### Finding the pressure that gives KLiNb2O6 (R32) a desired mean nearest-neighbour distance

To find out which pressure gives KLiNb2O6 (R32) a mean nearest-neighbour distance of 2.00 Å, within 0.01 Å, we carry out a series of PBEsol calculations in VASP. Calculations are available only at the following settings: 0, 4, 8 and 16 GPa.

A first calculation at 0 GPa yields 2.07 Å. The value so far is too high. Since pressure usually brings the atoms closer together, the next setting to try is 4 GPa, which gives 2.05 Å. The last two runs, joined by a straight line, suggest about 14.0 GPa. We therefore try 16 GPa, the nearest available setting, which gives 2.00 Å. That is close enough to the target of 2.00 Å, and the search stops.